The hunt through films that contain carbon for a given ionisation energy

The search covers 8 films that contain carbon, looking for one with an ionisation energy of 4.825 eV, within 0.050 eV. Each candidate is calculated separately with LDA in CP2K. All geometries had first been relaxed with r2SCAN, a different method from the one used here. From earlier calculations, the band gap of each candidate is already known:

| candidate | crystal structure | film | band gap (eV) |
|---|---|---|---|
| Si5C(100) | I-4m2 | 3.6 Å, H-capped | 0.98 |
| LaCO(010) | C2/m | 4.0 Å | 3.52 |
| CsCSN(100) | Pnma | 12.3 Å | 3.91 |
| TiSi3C4(11-20) | P3m1 | 6.3 Å | 1.02 |
| MgCd2C3N6(010) | C2/m | 5.2 Å | 2.08 |
| KCSN(010) | Pbcm | 6.6 Å | 4.23 |
| Si4C(11-20) | R3m | 3.5 Å | 0.68 |
| ScGa3C3(11-20) | P-6m2 | 6.9 Å | 0.30 |

The search is guided by earlier results for films that contain carbon, in which a larger band gap usually came with a higher ionisation energy.

The search starts with CsCSN(100), whose ionisation energy turns out to be 5.511 eV. That is too high, so the next candidate should have a smaller band gap: MgCd2C3N6(010), at 2.08 eV. It gives 5.319 eV. Since the result is too high, the search turns to Si5C(100), whose band gap is smaller at 0.98 eV. Its result is 4.380 eV. The last two results, taken along a straight line, suggest a band gap of about 1.50 eV. Among the remaining candidates, TiSi3C4(11-20) with 1.02 eV lies closest. Its result is 4.994 eV. TiSi3C4(11-20) gave the closest result, 4.994 eV, but it does not settle the question. The runs so far and the rule guiding the search suggest that the crystal in question would have a band gap from 0.98 eV to 1.02 eV. No untried candidate falls within those bounds, so the search ends here without a hit.